Searching point defects in crystals that contain tellurium for a wanted change in volume per atom

Among 9 point defects in crystals that contain tellurium, we want one whose change in volume per atom comes to −1.7 %, within 0.1 %. The calculations use HSE06 in VASP 6.6.1, one candidate at a time. From earlier calculations we already know the distance to the site's neighbours of each candidate. Here they are:

| candidate | crystal structure | defect | mean distance to neighbours (Å) |
|---|---|---|---|
| Cd4Te3S | Pmm2 | Br-doped, cell of 32 atoms | 2.964 |
| MgHgTe2 | I-42d | As-doped, cell of 40 atoms | 2.573 |
| BaTe | CsCl type | Br-doped, cell of 32 atoms | 3.709 |
| Ga2Te5 | I4/m | 12.5% Zn | 2.677 |
| Te | P3_121 | 11.1% Be | 2.399 |
| CuAgHgGeTe4 | I-4 | Na-doped, cell of 40 atoms | 3.007 |
| MgCu2GeTe4 | I-42m | 5% As | 2.431 |
| GaCuTe2 | I-42d | Zn-doped, cell of 40 atoms | 2.666 |
| ZnTe | zinc blende | 6.25% Cl | 2.683 |

To choose well, we use what earlier results show for point defects in crystals that contain tellurium, namely that a larger distance to the site's neighbours mostly comes with a larger change in volume per atom.

We begin with Br-doped BaTe, and the result is −0.9 %.

The value is above the target. We move to a smaller distance to the site's neighbours and pick Na-doped CuAgHgGeTe4, with 3.007 Å, which gives 1.4 %.

Here the rule of thumb fails, since Na-doped CuAgHgGeTe4 gives a value further from the target. The distance to the site's neighbours is not all that matters, so we keep searching. To bring the value down, we go to a crystal with a smaller distance to the site's neighbours: MgCu2GeTe4 with 5% As, at 2.431 Å. This gives −1.7 %.

So this is the crystal we were looking for, and the search stops here after three runs.